This section identifies which of 15 crystals of space group P4/mmm reaches an elastic constant C44 of 221 GPa to within 8 GPa. Each candidate is calculated in turn with PBE in SIESTA. For each candidate, the formation energy from earlier calculations is given below.

| candidate | formation energy (eV/atom) |
|---|---|
| SrLi4S2Br2 | -1.64 |
| Na2TaNbO6 | -2.63 |
| SrLi4Se2Br2 | -1.57 |
| SrZnO2 | -1.90 |
| CaCuO2 | -1.85 |
| LiHgO | -0.98 |
| ScAlN2 | -1.61 |
| ScGaN2 | -1.08 |
| ScInN2 | -0.92 |
| TaCo2Ru | -0.20 |
| Cr2FeRuN | -0.15 |
| CoRu2W | -0.01 |
| TiAl6W | -0.28 |
| Sc2BiBrO4 | -2.47 |
| K5ICl4 | -1.94 |

For crystals of space group P4/mmm, earlier results indicate that the elastic constant C44 is mostly higher where the formation energy is higher. This trend guides the search.

As the first candidate, TaCo2Ru has an elastic constant C44 of 174 GPa.

This is below the target, so a crystal with a higher formation energy is next: CoRu2W, with -0.01 eV/atom. It gives 218 GPa.

This crystal meets the target, and no further candidates are examined.